Calculations (PBEsol, the unnamed code) are used to find at which strain along [110] under uniaxial stress the transverse strain of Cs2PdI6 (Fm-3m) equals -0.36 %, to within 0.07 %. Runs are possible only at the following settings: -2, -1, +1 and +2 %.

The search begins at -2 %, which gives 0.71 %. The value so far is too high. Since a crystal that is stretched in one direction usually shrinks across it, the next setting was taken on the side this indicates: +1 %, which gave -0.35 %. The result lies within the tolerance of the target, so the search was ended after two runs.